Let's find the strain along [111] under uniaxial stress at which the density of CaIn (CsCl type) hits 4.493 g/cm³, within 0.007 g/cm³. We use UPET with PET-MAD-S 1.6 for each run. The settings we can run are -2, -1, 0, +1 and +2 %, and those are the only ones available to us.

A first run at 0 % gives 4.568 g/cm³.

The value so far is too high. We know that stretching a crystal usually lowers its density, so the next setting should be on the side this points to. That is +1 %, and it gives 4.531 g/cm³.

A straight line through the last two runs reaches the target at about +2.0 %. The nearest setting we can use is +2 %, and it gives 4.496 g/cm³.

That falls within the tolerance, so we are done.